# The biaxial strain in the (110) plane at which HfN (rock salt) reaches the wanted density

The density of HfN (rock salt) should come to 14.214 g/cm³, within 0.030 g/cm³. I searched for the biaxial strain in the (110) plane that does this, using r2SCAN in the unnamed plane-wave code. The calculations can only be done at -3.6, -2.4, -1.2 and 0 %, so those are the values to pick from.

First I tried 0 %. The result was 13.795 g/cm³. The value is too low. From physics, stretching a crystal usually lowers its density. So the next run uses −1.2 %. The result is 14.004 g/cm³. From the last two runs, a linear estimate gives roughly −2.4 %. So I ran −2.4 %, the nearest setting. That gave 14.217 g/cm³. This lies within the tolerance of the target. The search took three runs.